The question is which of 12 crystals of space group I4/mmm reaches a bulk modulus of 166.6 GPa within 8.0 GPa. Each candidate gets its own PET-OMat-S calculation in UPET.

Earlier calculations give the following volume per atom for the candidates:

| candidate | volume per atom (Å³) |
|---|---|
| Co2NiPt | 12.2 |
| Hf2Cr3N5 | 10.3 |
| Nb3CN2 | 11.3 |
| ZrHf3N4 | 11.8 |
| LaMnBiAs | 25.1 |
| TiMn2Ga5 | 14.6 |
| Al2Ru | 14.0 |
| SnPb4Se5 | 29.6 |
| Ni8Cu2Ag2Sn3Sb | 14.0 |
| TaNi3 | 12.3 |
| Co2Ni5Pt | 11.5 |
| Co3Cu2Pt2 | 12.6 |

Earlier results for crystals of space group I4/mmm show that those with a larger volume per atom mostly have a lower bulk modulus. I use this to guide the choice.

1. For Co2Ni5Pt, the first candidate, I get 189.7 GPa.
2. Too high, so I move to a larger volume per atom and pick Al2Ru (14.0 Å³). The result is 167.3 GPa.

So this is the one, found after two runs.